At what biaxial strain in the (010) plane does the mean nearest-neighbour distance of WSiC2 (Pmn2_1) come to 1.9158 Å, within a tolerance of 0.0010 Å? This is settled by calculations at the PBEsol level in VASP 6.6.1. Calculations are, however, available only at 0, +0.75, +1.5 and +2.25 %, so the answer must be drawn from these settings alone.

A first calculation at 0 % produces 1.9082 Å. Because stretching a crystal usually moves its atoms apart, a value that is too low indicates which side of the range to explore. The next run, at +0.75 %, yields 1.9156 Å. As this is within the tolerance of the target, the search is complete, having required two runs in all.